# A target effective hole mass among crystals of three elements

The question is which of 12 crystals of three elements has an effective hole mass of 1.132 mₑ to within 0.040 mₑ. The effective hole mass is obtained candidate by candidate from LDA (VWN) calculations in FLEUR. The calculations use crystal structures that had already been relaxed with another method, PBE+D3(BJ). Each candidate has already had its band gap calculated, and these earlier results are summarised below.

| candidate | structure | band gap (eV) |
|---|---|---|
| LiInBr4 | Cmmm | 1.266 |
| In2SeS | P-3m1 | 0.332 |
| WMoS4 | P-6m2 | 0.737 |
| MoSeS | P6_3mc | 0.612 |
| LiGaBr4 | Cmmm | 0.902 |
| PtSn2S6 | P-3m1 | 0.470 |
| LiScBr4 | Cmmm | 1.927 |
| WMoO4 | P-6m2 | 0.442 |
| Ga4Te3S | P3m1 | 0.348 |
| Hf3Se2S4 | P3m1 | 0.344 |
| ZnSnO2 | I4mm | 1.098 |
| ZrSeS | P3m1 | 0.307 |

Earlier results for crystals of three elements show that those with a larger band gap mostly have a larger effective hole mass, and we use this to guide the choice of the next candidate.

We start with Hf3Se2S4 and obtain an effective hole mass of 0.278 mₑ. The result is too low, so we pick ZnSnO2, which has a larger band gap of 1.098 eV. Its calculation gives 0.495 mₑ. That is too low, so the next candidate should have a larger band gap: LiScBr4, with 1.927 eV, which gives 1.239 mₑ. That is too high, so the next candidate should have a smaller band gap: LiInBr4, with 1.266 eV, which gives 1.127 mₑ. That is the answer: LiInBr4, with a value of 1.127 mₑ, meets the target of 1.132 mₑ, found after four runs.